Locating, among crystals that contain tin, a crystal of given formation energy

Which of 13 crystals that contain tin reaches a formation energy of -1.76 eV/atom, within 0.09 eV/atom? To answer this, I computed the formation energy of one candidate at a time with PBE+U in VASP. Table 1 lists the volume per atom of each candidate, taken from earlier calculations.

| candidate | structure | volume per atom (Å³) |
|---|---|---|
| EuFe6Ge2Sn4 | P6/mmm | 16.6 |
| CsMnSn3O8 | Pc | 14.3 |
| Gd10CoSn3 | P6_3/mmc | 29.6 |
| Co3Sn2O8 | P2_1/c | 12.5 |
| EuRh2Sn4 | Cmcm | 22.9 |
| Cr2Sn2O7 | I4_1/amd | 11.8 |
| Eu4CoSn12 | Im-3m | 27.0 |
| La3FeSnO8 | Cmcm | 15.4 |
| GdNi3Sn6 | Pmmn | 21.0 |
| NaNiSnO4 | Pmc2_1 | 12.9 |
| CrSnO4 | P2_1/c | 15.7 |
| Sr2Eu2Pd7Sn9 | P-4m2 | 24.4 |
| YCrSnO5 | P-1 | 15.4 |

Within crystals that contain tin, earlier calculations show that the formation energy mostly rises together with the volume per atom, such that a larger volume per atom means a higher formation energy. The search followed this trend. My first calculation was for Eu4CoSn12, giving -0.38 eV/atom. Since the result is above the target, the next candidate was EuFe6Ge2Sn4, with a smaller volume per atom of 16.6 Å³. This gave -0.11 eV/atom. The calculation for EuFe6Ge2Sn4 departs from the rule of thumb, moving away from the target. Other factors besides the volume per atom evidently play a role. I proceeded with the search. With the result too high, I selected Cr2Sn2O7, which has a smaller volume per atom of 11.8 Å³. It yielded -1.83 eV/atom. This crystal is therefore the one I was looking for.